# Strain along [001] under uniaxial stress as a control on the volume per atom of VMo3P4 (Pmm2)

Using PBE in VASP, we searched for the strain along [001] under uniaxial stress giving a volume per atom of 14.41 Å³ for VMo3P4 (Pmm2), to within 0.01 Å³. Runs were possible only at 0, +1, +2 and +3 %.

A first run at 0 % gave 14.26 Å³. The value was too low. Since stretching a crystal usually gives it more volume, the next run used +2 %, which gave 14.41 Å³. The value was within the tolerance, which ended the search.